Determination of the strain along [001] under uniaxial stress at which RbNaLi2O2 (Pmn2_1) attains a specified band gap

This entry documents a search for the strain along [001] under uniaxial stress at which RbNaLi2O2 (Pmn2_1) attains a band gap of 3.80 eV (tolerance 0.01 eV), using PBE0@PBE in GPAW. All calculations start from structures previously relaxed with PBEsol. Calculations are available only at the following settings: -1.2, 0, +1.2 and +2.4 %.

The first run, at -1.2 %, gives 3.86 eV. A value that is too high at the outermost setting leaves only one direction open. This was the outcome of the first run, and the search continued with 0 %, which gave 3.83 eV. On a straight line through the last two results, the target lies at approximately +1.2 %. At +1.2 %, the closest available setting, the value is 3.80 eV. With this result the target of 3.80 eV is met within the tolerance, and the search ends.

For reference, every run described above is collected in the table below, in chronological order.

| strain (%) | band gap (eV) |
|---|---|
| -1.2 | 3.86 |
| 0 | 3.83 |
| 1.2 | 3.80 |